The aim is to find the strain along [0001] under uniaxial stress at which WSi2 (P6_222) has a volume per atom of 13.326 Å³ (tolerance 0.009 Å³). Calculations were run with PBEsol in VASP. The available settings are limited to -1, 0, +1 and +2 %.

Run 1 is at +1 % and gives 13.385 Å³. It is known that stretching a crystal usually gives it more volume. As the value at this point was too high, −1 % was chosen next and returned 13.267 Å³.

A straight line through the last two runs reaches the target at about 0.0 %. The nearest available setting is 0 %, which gives 13.324 Å³. This meets the target within the tolerance, and the search finished after three runs.